At which biaxial strain in the (0001) plane does the density of WSiC2 (P3m1) reach 8.256 g/cm³, within 0.010 g/cm³? I answer this question with calculations using PET-OMat-S in UPET 0.3.1. The available data are limited to the settings 0, +0.75, +1.5 and +2.25 %.

I started the search at 0 %, where the value comes out as 8.348 g/cm³.
It is known that stretching a crystal usually lowers its density. With the current value too high, this points me towards +1.5 %, where the result is 8.166 g/cm³.
On a linear estimate from the last two runs, the target lies at about +0.76 %. The next run was therefore at +0.75 %, which is as close as the settings allow, and it gives 8.253 g/cm³.
This meets the target of 8.256 g/cm³ within the tolerance, which concludes the search.